Which biaxial strain in the (001) plane gives Al2GaAsP2 (Cm) the wanted band gap

Which biaxial strain in the (001) plane puts the band gap of Al2GaAsP2 (Cm) at 1.570 eV, allowing 0.020 eV either way? Runs with RPBE in GPAW provide the answer. The atomic positions and cells come from an earlier relaxation with PBE. Runs were possible at a fixed set of values, namely 0, +1, +2 and +3 %.

At 0 %, the first calculation yields 1.682 eV. The first run sat at one end of the range of settings, and its result came out too high. That leaves settings on one side only. The next run, at +1 %, gives 1.566 eV. That is within the tolerance, so the search ends here. By interpolation, the value would hit 1.570 eV exactly at roughly +0.97 %.